**Finding a crystal with a set transverse speed of sound among crystals that contain hafnium**

The task was to find, among 12 crystals that contain hafnium, one whose transverse speed of sound was 3.70 km/s within 0.07 km/s. Candidates were calculated one at a time with PET-MAD-S 1.6 in UPET 0.3.1. The known mean atomic mass of all candidates is given below.

```
candidate           mean atomic mass (u)
Hf2SiGe3N8 (Pm)                       51
Zr3Hf3C4N2 (P321)                     74
Hf3TiMo2N6 (P-62m)                    72
HfWN (Cm)                            125
Hf2TaCN2 (Pm)                         96
HfVN2 (P-6m2)                         64
Hf2NbC2N (P3m1)                       81
HfTiGe2 (Pmma)                        93
HfTaNb2N4 (P-6m2)                     75
Hf3CN2 (C2/m)                         96
Hf2Ta3C5 (I4/mmm)                     96
ZrHf5C2N4 (C2/m)                      89
```

We relied on a trend seen earlier for crystals that contain hafnium, where those with a higher mean atomic mass mostly had a lower transverse speed of sound.

First, HfVN2 was calculated and gave 4.17 km/s.

Too high: the next choice was HfTaNb2N4, whose mean atomic mass was higher at 75 u. The result was 4.00 km/s.

A linear estimate from the last two results gave a mean atomic mass of about 94 u. The closest remaining candidate was HfTiGe2 (93 u), which gave 2.02 km/s.

A straight line through the last two results put the target at a mean atomic mass of about 78 u. Of those left, Hf2NbC2N came nearest, at 81 u, and gave 3.74 km/s.

This was the crystal being looked for, and the search ended there.